**Adjustment of share of Si replaced by Sn to meet a volume per atom specification for TiSi3O8 (P3m1)**

This memo reports a search for the share of Si replaced by Sn at which TiSi3O8 (P3m1) has a volume per atom of 18.8 Å³, to within 0.4 Å³. All runs use r2SCAN in the unnamed code. Runs are available only at 0, 33.3, 66.7 and 100 %.

Starting at 66.7 % yields 24.2 Å³. That is too high, and one run does not show which way to go. A second run at 0 % gives 18.6 Å³. Result within tolerance: 0 %, giving 18.6 Å³. Runs made: two runs.